# Choosing among crystals that contain silicon to match a set longitudinal speed of sound

The question here is which of 12 crystals that contain silicon has a longitudinal speed of sound of 9.65 km/s, to within 0.20 km/s. We calculate the longitudinal speed of sound for one candidate at a time with LDA in CP2K 2026.2.

The mean nearest-neighbour distance of each candidate is already known from earlier calculations and is listed below.

```
candidate          mean nearest-neighbour distance (Å)
NiSi2 (fluorite)                                2.3107
ZrSi (Pnma)                                     2.5701
Si5Ge (P3m1)                                    2.3376
CoSi2 (fluorite)                                2.2835
Si3SnC4 (P-43m)                                 1.9201
SiGe (R-3m)                                     2.3497
Si6GeSn (Cm)                                    2.3613
MnSi2 (I4/mcm)                                  2.3710
SiGe7 (P-43m)                                   2.3968
ZnAlGaSiAs4 (I-4)                               2.3830
Si7C (P-43m)                                    2.1052
SiSnC2 (P3m1)                                   1.9515
```

Earlier results for crystals that contain silicon show that those with a larger mean nearest-neighbour distance mostly have a lower longitudinal speed of sound, which guides the choice.

A first calculation, for SiGe, yields a longitudinal speed of sound of 6.43 km/s. The value falls short of the target, which points to a smaller mean nearest-neighbour distance. The next candidate is Si3SnC4, with 1.9201 Å, giving 9.56 km/s. That makes this the crystal we were after, and the search is complete.